### Finding the pressure that gives KScHf2O6 (Amm2) a chosen lattice parameter c

Calculations with PET-OMAD-S+D3(BJ) in UPET are used to find the pressure at which the lattice parameter c of KScHf2O6 (Amm2) comes to 5.8722 Å, within 0.0090 Å. The choice is limited to 0, 2.5, 5 and 10 GPa, since these are the only settings at which runs can be made.

The search starts at 5 GPa, with a result of 5.7820 Å. Here the value is too low, and pressure usually shortens the lattice parameters. This points to 0 GPa as the next setting, which yields 5.8733 Å.

This is within the tolerance of the target, so the search ends after two runs. Between the runs, the value would equal 5.8722 Å at roughly 0.06 GPa.